### Identification of a crystal with a target maximum atomic spin moment among crystals of space group P-3m1

Among 8 crystals of space group P-3m1, one is to be found whose maximum atomic spin moment equals 2.9 μB within a tolerance of 0.1 μB. The candidates are calculated one after another, with r2SCAN in GPAW 26.7.0. Before the values were computed, the structures were relaxed with PBEsol.

Earlier calculations provide the density of states near the Fermi level for every candidate, as given in the following table.

```
candidate  DOS within 0.2 eV of the Fermi level (states/eV per atom)
Ni2Pd                                                            1.2
CrFeSe2                                                          0.4
Ce2O3                                                            1.9
Sr2TiVTe6                                                        0.8
InFe2Rh3                                                         0.7
Mn3CrTe4                                                         0.3
CdCu2SnO4                                                        0.6
NiRh2                                                            1.3
```

Among crystals of space group P-3m1, a higher density of states near the Fermi level has mostly been found to go with a smaller maximum atomic spin moment. The choice of candidates is guided accordingly.

The first candidate chosen is CdCu2SnO4. Its maximum atomic spin moment is calculated as 0.0 μB. Since the result falls short of the target, the next candidate should have a lower density of states near the Fermi level. Mn3CrTe4 is chosen (0.3 states/eV per atom), and 3.9 μB is obtained. Drawing a straight line through the two most recent results places the target near a density of states near the Fermi level of 0.4 states/eV per atom. The candidate closest to this is CrFeSe2 (0.4 states/eV per atom), which yields 3.1 μB. On the basis of the results obtained and the rule used to guide the search, the required crystal is expected to have a density of states near the Fermi level between 0.4 states/eV per atom and 0.6 states/eV per atom. None of the candidates not yet calculated falls within this interval. The closest value found is that of CrFeSe2, 3.1 μB, and the search is therefore ended after three runs.